Goal: an ionisation energy of 4.895 eV, within 0.040 eV. Candidates: 10 films that contain aluminium. Method: PBE+D3 in GPAW 26.7.0, one candidate per run. Before these calculations, the structures had been relaxed with PBEsol.

The table lists the band gap for each candidate. These values come from earlier calculations.

| candidate | crystal structure | film | band gap (eV) |
|---|---|---|---|
| AlInSbAs(11-20) | R3m | 6.5 Å | 0.2 |
| KAlTe2(101) | I4/mcm | 10.7 Å | 1.9 |
| Al3Ga2As3P2(010) | Cm | 7.9 Å | 1.2 |
| AlGaInSb3(010) | Cm | 19.9 Å | 0.6 |
| GaAlN2(100) | Pmn2_1 | 9.4 Å | 2.5 |
| AlGa2As2P(100) | I-4m2 | 4.0 Å | 1.7 |
| Al2GaP3(010) | – | 12 Å, P at the surface | 1.3 |
| AlN(10-10) | wurtzite | 13.5 Å | 2.8 |
| AlHO2(010) | Pnma | 7.1 Å | 4.0 |
| AlGa2SbAs2(11-20) | P3m1 | 8.3 Å | 0.9 |

For films that contain aluminium, a larger band gap mostly means a higher ionisation energy. We use this to choose the next candidate.

For GaAlN2(100), the first candidate, the ionisation energy is 5.872 eV. Above the target. Next candidate: AlGaInSb3(010), with a smaller band gap of 0.6 eV. Result: 4.417 eV. A straight line through the last two results reaches the target at a band gap near 1.2 eV. The closest candidate still left is Al3Ga2As3P2(010) (1.2 eV), which gives 5.372 eV. A straight line through the last two results puts the target at a band gap of about 0.9 eV. Of the remaining candidates, AlGa2SbAs2(11-20) comes nearest (0.9 eV). It gives 4.897 eV. That matches the target. The search stops here.